The aim is to find the pressure at which the lattice parameter a of Cs2SnPbI6 (P4/m) reaches 8.39 Å, within 0.03 Å. Calculations with LDA in VASP answer this. Only the settings 0, 2, 4 and 6 GPa are accessible in the calculations.

A first calculation is made at 4 GPa. It yields 7.96 Å. The last result was too low. The correction follows from the fact that pressure usually shortens the lattice parameters. The next run was made at 2 GPa. This gave 8.15 Å.

A linear estimate puts the target at roughly -0.5 GPa. The nearest setting, 0 GPa, gives 8.40 Å. The target was 8.39 Å, and this result lies within the tolerance. The search therefore ends.